Lattice parameter c of GeBiSb3S7 (P3m1) as a function of pressure

At which pressure does the lattice parameter c of GeBiSb3S7 (P3m1) reach 21.53 Å, within 0.03 Å? r2SCAN+rVV10 calculations in the unnamed plane-wave code are used to find out. The accessible settings are limited to 0, 0.5, 1 and 2 GPa.

The first run, at 0 GPa, gives 21.74 Å. The value so far is too high. Since pressure usually shortens the lattice parameters, the next run uses 0.5 GPa, which gives 21.55 Å. This meets the target within the tolerance, which ends the search.